Among 11 crystals of space group Imm2, we look for one whose formation energy equals -1.3074 eV/atom within 0.0700 eV/atom. MACE calculates the formation energy at the MACE-MPA-0 level for one candidate at a time.

Earlier calculations give the volume per atom of each candidate, as listed below.

| candidate | volume per atom (Å³) |
|---|---|
| ZrSiGeSnO8 | 10.9 |
| MnCd4Te5 | 36.0 |
| Sn2Pb4Bi2O13 | 15.8 |
| Lu2Al2SiGe | 19.8 |
| Si3GeSn2 | 25.4 |
| ZrHf2Ti2N5 | 11.1 |
| In3SbPN | 25.1 |
| Hf3Si3N8 | 11.8 |
| Mg7Se6S | 26.6 |
| GaIn2AsP2 | 25.6 |
| Mg3Sc | 23.4 |

Among crystals of space group Imm2, those with a larger volume per atom mostly have a higher formation energy, according to earlier results. We use this to choose the next candidate. Starting with ZrSiGeSnO8, we obtain -2.3421 eV/atom. That is too low, so the next candidate has a larger volume per atom: Lu2Al2SiGe, at 19.8 Å³. It gives -0.4896 eV/atom. The linear estimate from the last two results points to a volume per atom near 15.9 Å³. We take Sn2Pb4Bi2O13 (15.8 Å³), the nearest of those left, and get -1.3690 eV/atom. That value meets the target, which identifies this crystal and ends the search.